Calculations with r2SCAN in VASP 6.6.1 are used to find, among 12 films with (100) faces, one whose density of states near the Fermi level is 0.26 states/eV per atom within 0.02 states/eV per atom. Candidates are taken one at a time. For each candidate, the mean nearest-neighbour distance is already known from previous calculations and is tabulated below.

```json
[
  {"candidate": "NiCu2Ag(100)", "crystal structure": "I-4m2", "film": "3.7 Å", "mean nearest-neighbour distance (Å)": 2.47},
  {"candidate": "Hf6CN5(100)", "crystal structure": "C2/m", "film": "20.3 Å", "mean nearest-neighbour distance (Å)": 2.22},
  {"candidate": "LuCoCuP2(100)", "crystal structure": "I-4m2", "film": "3.8 Å", "mean nearest-neighbour distance (Å)": 2.27},
  {"candidate": "NbWSi4(100)", "crystal structure": "Cmmm", "film": "6.9 Å", "mean nearest-neighbour distance (Å)": 2.56},
  {"candidate": "Lu2Pd2Pb(100)", "crystal structure": "P4/mbm", "film": "7.7 Å", "mean nearest-neighbour distance (Å)": 2.84},
  {"candidate": "ZrNiP2(100)", "crystal structure": "P4/nmm", "film": "7.2 Å", "mean nearest-neighbour distance (Å)": 2.38},
  {"candidate": "Ag2PdSn(100)", "crystal structure": "Pmmn", "film": "7.0 Å", "mean nearest-neighbour distance (Å)": 2.79},
  {"candidate": "RuB2(100)", "crystal structure": "Pmmn", "film": "8.6 Å", "mean nearest-neighbour distance (Å)": 1.89},
  {"candidate": "TaMo2(100)", "crystal structure": "Fmmm", "film": "6.3 Å", "mean nearest-neighbour distance (Å)": 2.59},
  {"candidate": "HfCoNiSi2(100)", "crystal structure": "P4/nmm", "film": "7.4 Å", "mean nearest-neighbour distance (Å)": 2.31},
  {"candidate": "Cu5Pt(100)", "crystal structure": "C2/m", "film": "5.2 Å", "mean nearest-neighbour distance (Å)": 2.49},
  {"candidate": "TaPt3(100)", "crystal structure": "Pmmn", "film": "4.6 Å", "mean nearest-neighbour distance (Å)": 2.61}
]
```

For films with (100) faces, previous results indicate that the mean nearest-neighbour distance and the density of states near the Fermi level tend to rise together, a larger mean nearest-neighbour distance mostly accompanying a higher density of states near the Fermi level. The next candidate is chosen with this in mind.

First, LuCoCuP2(100) is calculated, giving a density of states near the Fermi level of 0.29 states/eV per atom.

Since the result exceeds the target, Hf6CN5(100) is chosen next for its smaller mean nearest-neighbour distance of 2.22 Å. Its value is 0.25 states/eV per atom.

The crystal sought has therefore been found, after two runs.